### Finding the pressure that gives Hf4CN2 (Cmme) a wanted volume per atom

Question: at what pressure is the volume per atom of Hf4CN2 (Cmme) equal to 13.445 Å³, within 0.030 Å³? Method: PW91 calculations with SIESTA. Only the settings 0, 2.5, 5 and 10 GPa are available for runs.

We start at 0 GPa and get 13.757 Å³. Because pressure lowers the volume per atom, a value that is too high points to 5 GPa. That run gives 13.458 Å³. This is within the tolerance, so the search stops here.